Among 12 crystals of space group P-3m1, we look for one whose elastic constant C33 lies within 10.00 GPa of 100.95 GPa. The calculations use the unnamed code at the PBEsol level, one candidate at a time. The candidates and their mean nearest-neighbour distance, as found in earlier calculations, are as follows.

| candidate | mean nearest-neighbour distance (Å) |
|---|---|
| Sr2MnGeO6 | 2.0620 |
| LaLuAl2O6 | 1.9395 |
| Sr2MnPbO6 | 2.0533 |
| Sr2MnSnO6 | 2.0529 |
| Y2InN3 | 2.3839 |
| SrPb2F6 | 2.5164 |
| BaCd2As2 | 2.8334 |
| Sr2MnSiO6 | 1.9857 |
| MgPb2SeS2 | 2.8321 |
| Sc2Se3 | 2.6320 |
| Rb4NbGaF12 | 2.0957 |
| In2CuAg | 2.6621 |

Earlier results for crystals of space group P-3m1 show that those with a larger mean nearest-neighbour distance mostly have a lower elastic constant C33, and this guides the choice of the next candidate. We begin with Sr2MnSnO6, which gives 246.23 GPa. The result lies above the target. We therefore move to a larger mean nearest-neighbour distance and try SrPb2F6 (2.5164 Å), which gives 108.39 GPa. This is the crystal the search was looking for, so it ends here.